## Product of resistivity and mean free path of In (I4/mmm) and the biaxial strain in the (110) plane required for a given value

Calculations with PBE+D4 in VASP are carried out at several values of the biaxial strain in the (110) plane until the product of resistivity and mean free path of In (I4/mmm) lies within 0.01 ×10⁻¹⁶ Ω m² of 7.27 ×10⁻¹⁶ Ω m². The available runs are limited to the settings 0, +0.5, +1 and +1.5 %.

A first run at 0 % gives 7.10 ×10⁻¹⁶ Ω m². The search began at the end of the range. That first value was too low. So the remaining settings all lie on one side. Next comes +1 %, which gives 7.27 ×10⁻¹⁶ Ω m². The result meets the target within the tolerance, and the search stops here, after two runs.